**Matching a required minimum direct gap within crystals of space group Cm**

The question is which of these 12 crystals of space group Cm has a minimum direct gap of 4.32 eV, within 0.10 eV. The minimum direct gap is calculated with mBJ in VASP, one candidate at a time. These runs start from structures that had already been relaxed with PBEsol. Every candidate has a known mean atomic mass, shown in the following table.

```
candidate   mean atomic mass (u)
Zn3In2GeO8                  44.7
Zn4TeSe3                    78.3
SiGe11                      68.9
Zn3HgS4                     65.6
Ti3GeO8                     28.7
AlGa2InSb4                  96.0
MgZn3Hg2S6                  67.8
Ge2BiSbS5                   70.7
Mg2SeS                      39.9
Mg3Zn2CdO6                  34.3
AlGa5N6                     38.3
Sc5AlGaN7                   30.0
```

The choice follows a trend seen in earlier results for crystals of space group Cm: those with a higher mean atomic mass mostly have a smaller minimum direct gap.

Starting with Zn4TeSe3, the calculated minimum direct gap is 2.30 eV. The last result lies below the target. Going to a lower mean atomic mass, the choice is Mg2SeS with 39.9 u, giving 4.31 eV. The value is acceptably close to 4.32 eV, which makes this crystal the answer.